### Finding the biaxial strain in its plane that gives CaZnCl4 (single layer) a chosen mean nearest-neighbour distance

We want to find the biaxial strain in its plane at which CaZnCl4 (single layer) has a mean nearest-neighbour distance of 2.560 Å, give or take 0.002 Å. To get there we run PET-OMat-S calculations in UPET. Keep in mind that runs are possible only at 0, +0.75, +1.5 and +3 %, and at no other setting.

We begin at 0 %, which gives 2.547 Å.

The value so far is too low. We know that stretching a crystal usually moves its atoms apart, so the next setting should be on the side this points to. That is +0.75 %, and it gives 2.551 Å.

Putting a straight line through the last two results puts the target at roughly +2.44 %. The closest setting is +3 %, and there we get 2.566 Å.

From the last two runs, a linear estimate says about +2.10 %. We go to +1.5 %, as close as we can get, and the result is 2.556 Å.

There is no setting left to try. Between +1.5 % and +3 %, which are neighbours, the result passes 2.560 Å, but both runs fall outside the tolerance. We report +1.5 % as the closest, with 2.556 Å, and note that a straight line between the two results gives about +2.10 %.